We search 11 crystals that contain calcium for a formation energy of −1.2879 eV/atom, within 0.1000 eV/atom. Each candidate needs its own calculation. These use PBEsol in VASP.

Previous calculations provide the volume per atom for all candidates. They are listed in the following table.

| candidate | structure | volume per atom (Å³) |
|---|---|---|
| CaFePbBiO6 | F-43m | 13.191 |
| CaSnPb2 | P4/mmm | 27.846 |
| Ca2TiCrO6 | P4/mmm | 10.864 |
| BaSr3CaO5 | Cm | 17.034 |
| SrCa2AsN | P4/mmm | 22.577 |
| CaZn5 | P6/mmm | 16.806 |
| CaNiO2 | P4/mmm | 11.142 |
| Ca3SeO2 | I4/mmm | 18.179 |
| SrCa3Nb2O9 | P-3m1 | 14.856 |
| CaZr2PbS6 | Pmm2 | 24.963 |
| CaMnSeS | R3m | 20.681 |

For crystals that contain calcium, earlier results link two properties. A larger volume per atom mostly comes with a higher formation energy. We pick candidates with this in mind. The first calculation is for CaFePbBiO6. It gives −1.4541 eV/atom. Too low. We move to a larger volume per atom and choose SrCa3Nb2O9 (14.856 Å³). The result is −2.8989 eV/atom. Against the rule of thumb, SrCa3Nb2O9 moved the result away from the target. So the volume per atom does not explain everything. The search continues. We are below the target. Next is SrCa2AsN, with a larger volume per atom of 22.577 Å³. Its result is −1.0713 eV/atom. A linear estimate from the last two results points to a volume per atom near 21.662 Å³. The closest remaining candidate is CaMnSeS (20.681 Å³). The result is −1.1894 eV/atom. The tolerance is met. We have found the crystal we were looking for.